At what pressure does the lattice parameter a of Sr2VCoO6 (P4/mmm) equal 3.8022 Å to within 0.0040 Å? This is determined by PBEsol calculations in Quantum ESPRESSO. Calculations are available only at the following settings: 0, 4, 8 and 16 GPa.

The search begins at 4 GPa, where the value obtained is 3.7819 Å. Present result: too low. Relevant relation: pressure usually shortens the lattice parameters. Next setting: 0 GPa. Result at 0 GPa: 3.8049 Å. The deviation from 3.8022 Å is within the tolerance. The search is complete after two runs.